At which strain along [001] under uniaxial stress does SrSnO3 (cubic perovskite) have a mean nearest-neighbour distance of 2.1939 Å? A deviation of up to 0.0003 Å is accepted. The search uses PET-MAD-S 1.6+D3(BJ) calculations run in UPET. No runs can be made at settings other than -2, -1, 0, +1 and +2 %.

At −2 %, the first run gives 2.1752 Å. The last result was too low. It follows from physics that stretching a crystal usually moves its atoms apart. The search accordingly proceeds to 0 %. The run gives 2.1927 Å. The target is still ahead in the same direction. The run at +2 % gives 2.1940 Å. The tolerance is met. The search concludes with three runs in total. The exact target of 2.1939 Å corresponds to about +1.85 %. This follows from interpolation between runs.